Here is the question. At which pressure does the band gap of Ba2HfTiO6 (P4/mmm) reach 1.877 eV, within 0.006 eV? We answer it with PBE calculations in VASP. Nothing between the listed points is computed. The available settings are 0, 2.5, 5, 7.5 and 10 GPa.

The first run is at 7.5 GPa. It gives 1.852 eV. The value is below the target. We do not yet know the direction, so the next run is at 10 GPa. That gives 1.881 eV. This meets the target 1.877 eV within the tolerance. No more runs are needed.